Setting the density of Ba2SrTi3O9 (Cmmm) by varying the pressure

Sought: the pressure that brings the density of Ba2SrTi3O9 (Cmmm) to 6.082 g/cm³, within 0.020 g/cm³. Each run uses rigid-ion Morse in LAMMPS 22 Jul 2025. The choice is limited to 0, 4, 8, 12 and 16 GPa, since calculations are possible at these settings and at no others.

Starting at 0 GPa, the result is 5.721 g/cm³. It is known that pressure raises the density. Because the current value is too low, the next run used 4 GPa and obtained 5.854 g/cm³. A linear estimate puts the target at roughly 10.9 GPa, so the next run is at 12 GPa, the closest setting. It gives 6.093 g/cm³. This is within the tolerance. The search is complete after three runs.

The table below lists every run described above, in the order in which they were made.

```
pressure (GPa)  density (g/cm³)
0                         5.721
4                         5.854
12                        6.093
```